In this exercise, the biaxial strain in the (110) plane is varied until the band gap of Si5GeN8 (I-4) equals 3.09 eV within 0.03 eV. The values are calculated with PBEsol+D3(BJ) using SIESTA. The crystal structures used here had previously been relaxed with PBE. The admissible settings for a run are 0, +1, +2 and +3 %. No other values can be treated.

Starting at 0 %, we obtain 3.38 eV.
The first run was made at the extreme setting, and the value obtained is too high. Only settings on one side remain, so +2 % is taken next. It gives 3.10 eV.
This value is close enough to 3.09 eV, and the search is complete after two runs.